### Locating the biaxial strain in the (100) plane that yields a desired strain normal to the plane for Ga3AlAs4 (Pmm2)

For Ga3AlAs4 (Pmm2), we vary the biaxial strain in the (100) plane until the strain normal to the plane matches 0.534 % to within 0.100 %, calculated with PBE in GPAW. Calculations are available only at -2, -1, +1 and +2 %.

The search begins at -2 %, with a result of 1.210 %. -1 % is chosen next because the value is too high and a crystal that is stretched in a plane usually gets thinner across it. This run gives 0.575 %. The search is complete after two runs, since this value matches the target within the tolerance.